Screening crystals that contain tungsten by maximum zone-centre phonon frequency without LO shift

Among 10 crystals that contain tungsten, we look for a maximum zone-centre phonon frequency without LO shift of 361.4 cm⁻¹, within 10.0 cm⁻¹. Calculations with PET-OMAD-S in UPET test the candidates one after another. The mean nearest-neighbour distance of every candidate is known from earlier calculations. Here they are.

| candidate | mean nearest-neighbour distance (Å) |
|---|---|
| Ta2W2Si5Ge3 (Pm) | 2.65 |
| ZrTaW (Imma) | 2.82 |
| NiW2B2 (Immm) | 2.08 |
| TaVWN3 (Amm2) | 2.14 |
| TiVW2S8 (Cmm2) | 2.32 |
| ZrWPBr (Pmm2) | 2.56 |
| TaAl2W (P4/mmm) | 2.75 |
| TiTa2Al8W (Imm2) | 2.70 |
| WMo2N3 (P-3m1) | 2.16 |
| W3Si5Ge (Fmm2) | 2.59 |

A rule from earlier results applies to crystals that contain tungsten. Those with a larger mean nearest-neighbour distance mostly have a lower maximum zone-centre phonon frequency without LO shift. So the mean nearest-neighbour distance guides the choice.

1. Candidate one is TaAl2W. Its calculated maximum zone-centre phonon frequency without LO shift is 321.2 cm⁻¹.
2. This falls short. A smaller mean nearest-neighbour distance should help, so Ta2W2Si5Ge3 is tried. Its mean nearest-neighbour distance is 2.65 Å, its result 356.3 cm⁻¹.

It meets the tolerance. This crystal is the answer, found after two runs.